# Which share of In replaced by Al puts the lattice parameter b of Y2Sc3In3N8 (Pmm2) where we want it

At what share of In replaced by Al does Y2Sc3In3N8 (Pmm2) reach a lattice parameter b of 4.7349 Å, to within 0.0060 Å? Calculations with PBE in VASP can settle this. For this one, runs can be done at 0, 33.3, 66.7 and 100 % and nowhere in between.

The run at 33.3 % is the starting point, and it yields 4.6836 Å. This falls short of the target. To find out which way to move, the next run is at 66.7 %, and it comes out at 4.6620 Å.

Since the value got further from the target, the next run goes the opposite way, to 0 %. It gives 4.7327 Å. The run at 0 % gives 4.7327 Å, which meets the target of 4.7349 Å. In all, that was three runs.